## Screening crystals of space group P4_2/mnm by mean nearest-neighbour distance

Among 15 crystals of space group P4_2/mnm, we seek one with a mean nearest-neighbour distance of 2.54 Å, allowing a deviation of 0.04 Å. Each candidate is calculated separately with HSE06, using VASP.

For every candidate, the mean atomic mass is known in advance and is listed in the following table.

| candidate | mean atomic mass (u) |
|---|---|
| BeS | 20.5 |
| MgSe | 51.6 |
| In3Os | 133.7 |
| MgC2 | 16.1 |
| Ta2ZnO6 | 58.1 |
| BeO | 12.5 |
| CaC2 | 21.4 |
| ZnS | 48.7 |
| LiO | 11.5 |
| In3Ru | 111.4 |
| CdS | 72.2 |
| MgS | 28.2 |
| NaO | 19.5 |
| KO | 27.5 |
| MgTe | 76.0 |

Since earlier results for crystals of space group P4_2/mnm show that those with a higher mean atomic mass mostly also have a larger mean nearest-neighbour distance, the mean atomic mass served as a guide in choosing the next candidate.

The first candidate is In3Ru, which gives 2.66 Å.

That result is too high, so the next candidate is a crystal with a lower mean atomic mass: MgTe, whose mean atomic mass is 76.0 u. It gives 2.78 Å.

The result for MgTe moved away from the target, against the rule of thumb, which shows that the mean atomic mass is not all that matters. The search continues from here. To bring the value down, the search turns to Ta2ZnO6, which has a lower mean atomic mass of 58.1 u. Its result is 1.99 Å.

A straight line through the last two results puts the target at a mean atomic mass of about 70.6 u. Of the candidates left, CdS comes closest, with 72.2 u, and gives 2.52 Å.

That result matches the target of 2.54 Å, so this crystal is the one that was sought.